Target: a density of states near the Fermi level of 0.50 states/eV per atom, within 0.02 states/eV per atom, among 9 crystals that contain rhodium. Method: PW91 in VASP, one candidate per run. Structural relaxation was not part of these runs. It had been done before, with PBEsol. For every candidate, the mean atomic mass is known in advance:

```
candidate          mean atomic mass (u)
Fe2CoRh (P4/mmm)                     68
RhMoS2O2 (Cmmm)                      49
CuAgRh (P3m1)                        91
Rh2Pb2O5 (P4/mmm)                    78
Nb2GaRh (Pmmm)                       90
RhWS2O2 (Cmmm)                       64
RhRu (R-3m)                         102
CoRh (WC type)                       81
CrRhS2O2 (Cmmm)                      42
```

The choice of candidates is guided by a trend seen in earlier results for crystals that contain rhodium: where the mean atomic mass is higher, the density of states near the Fermi level is mostly higher as well.

We start with RhMoS2O2. Its density of states near the Fermi level comes out as 0.54 states/eV per atom. The result lies above the target, which points to a lower mean atomic mass. The next candidate is CrRhS2O2, with 42 u, and it gives 0.51 states/eV per atom. With this the search is complete. This crystal meets the target of 0.50 states/eV per atom within the tolerance.